This entry searches 10 crystals of two elements for a shear modulus of 157.4 GPa, within 5.0 GPa. Each candidate is calculated in turn with rVV10 in Quantum ESPRESSO. The volumes per atom of the candidates come from earlier calculations. They are as follows.

| candidate | structure | volume per atom (Å³) |
|---|---|---|
| LaMg | CsCl type | 31.0 |
| AlRh | CsCl type | 13.8 |
| LaIn | CsCl type | 31.2 |
| ScN | rock salt | 11.6 |
| CdS | zinc blende | 26.0 |
| ZrN | rock salt | 12.4 |
| MoS2 | P6_3/mmc | 18.5 |
| MgO | rock salt | 9.6 |
| BN | wurtzite | 6.1 |
| ZrSi | rock salt | 20.0 |

Earlier data on crystals of two elements link the volume per atom to the shear modulus. A larger volume per atom there mostly means a lower shear modulus. This directs the search.

The first run is for LaMg. Its shear modulus is 21.5 GPa.

This is too low. A crystal with a smaller volume per atom is next: ZrSi, with 20.0 Å³. It gives 46.2 GPa.

Too low. ScN is chosen next for its smaller volume per atom of 11.6 Å³. The result is 155.0 GPa.

That is close enough to 157.4 GPa. This crystal is the one looked for.